We search 11 crystals that contain tantalum for one with a formation energy of -0.83 eV/atom, give or take 0.10 eV/atom, running r2SCAN in GPAW for one candidate at a time. The table below gives the mean atomic mass, known in advance, for each candidate.

| candidate | structure | mean atomic mass (u) |
|---|---|---|
| Ta5Nb3C2N2 | Pm | 103.0 |
| TaSi3Ge2C2 | Pm | 54.3 |
| TaNbO5 | P2_1/m | 50.6 |
| La2ScTaO7 | Cmmm | 56.0 |
| TaNO | C2/m | 70.3 |
| Ta3VC4 | Pm-3m | 80.2 |
| Hf3TaC4 | Pm-3m | 95.6 |
| LaScTa2O8 | I-4 | 56.1 |
| Ta5Pt3Si8 | Pm | 107.2 |
| Ca2TaBiO6 | P2_1/c | 56.6 |
| RbTaN2 | R-3m | 73.6 |

The choice follows a trend from earlier results: in crystals that contain tantalum, the mean atomic mass and formation energy mostly rise together, so a higher mean atomic mass points to a higher formation energy.

We start with LaScTa2O8 and get -3.40 eV/atom. Too low. We pick Hf3TaC4 with a higher mean atomic mass of 95.6 u and obtain -1.06 eV/atom. Linear estimate: a mean atomic mass of about 99.5 u. Nearest remaining candidate: Ta5Nb3C2N2 (103.0 u). Result: -0.82 eV/atom. This is the crystal we want, and the search ends.